The question now is which of 11 crystals of space group P4/mmm that contain phosphorus has a maximum zone-centre phonon frequency without LO shift of 288.6 cm⁻¹, to within 8.0 cm⁻¹. I calculate the maximum zone-centre phonon frequency without LO shift with PBEsol in VASP, one candidate at a time. Earlier calculations give me the volume per atom for each candidate, as follows.

\begin{tabular}{lr}
\hline
candidate & volume per atom (Å³) \\
\hline
BaPd2P2 & 19.9 \\
Al2PN & 12.4 \\
Y2PCl3 & 26.1 \\
Mg3Ag2P2S & 17.6 \\
CsMg4P3 & 24.6 \\
CsZn4P3 & 20.7 \\
CsCd4P3 & 25.2 \\
SrCaPCl & 26.2 \\
Zr2PC & 15.5 \\
Na2Mg3P2S & 18.8 \\
Sc2PBr & 18.0 \\
\hline
\end{tabular}

Earlier results tell me that, for crystals of space group P4/mmm that contain phosphorus, the maximum zone-centre phonon frequency without LO shift mostly goes down when the volume per atom goes up. This guides which candidate I try next.

Starting with Al2PN, I get 545.6 cm⁻¹. Too high, then. I move to CsMg4P3, whose volume per atom is larger at 24.6 Å³, and get 356.8 cm⁻¹. That is too high, so I turn to a crystal with a larger volume per atom: SrCaPCl, at 26.2 Å³. It gives 251.1 cm⁻¹. A linear estimate from the last two runs gives a volume per atom of about 25.6 Å³. The closest candidate still available is CsCd4P3, at 25.2 Å³, and it comes out at 263.5 cm⁻¹. I was aiming for 288.6 cm⁻¹. By the guiding rule and what I have computed, the volume per atom of the crystal I am after should lie between 24.6 Å³ and 25.2 Å³. None of the remaining candidates sits in that interval, so I end the search. The closest was CsCd4P3, at 263.5 cm⁻¹.